Cd8Se7S (Pm): band gap controlled by shear strain between [100] and [001]

Target: a band gap of 1.502 eV ± 0.003 eV for Cd8Se7S (Pm). Setting varied: shear strain between [100] and [001]. Method: HSE06@PBE, run in GPAW. Before these calculations, each structure was relaxed with PBEsol. Only the settings 0, +2.25, +4.5 and +6.75 % are available for runs.

First run: 0 %, giving 1.509 eV. An extreme setting was tried first, and its value is too high. The search therefore moves to the remaining side, starting with +4.5 %, which yields 1.446 eV. The runs at 0 % and +4.5 % bracket the target. A run at +2.25 %, between them, gives 1.492 eV. No setting meets the target. 0 % and +2.25 % are neighbours whose results bracket 1.502 eV, but neither lies within the tolerance. The closer is 0 %, with 1.509 eV. A straight line between the two reaches 1.502 eV at about +0.9 %.